# Adjustment of the share of Ag replaced by Li for a chosen maximum zone-centre vibration frequency of AgBr (rock salt)

At what share of Ag replaced by Li does the maximum zone-centre vibration frequency of AgBr (rock salt) come to 157.1 cm⁻¹, within 4.0 cm⁻¹? Calculations with PET-OMAD-S in UPET provide the answer. Only a fixed set of settings could be run, namely 0, 25, 75 and 100 %.

The starting point was 25 %, where the value came out as 137.4 cm⁻¹. The value was too low. Since one run alone does not indicate the direction, a second run followed at 75 %, giving 156.0 cm⁻¹. With this value inside the tolerance, I ended the search, having made two runs.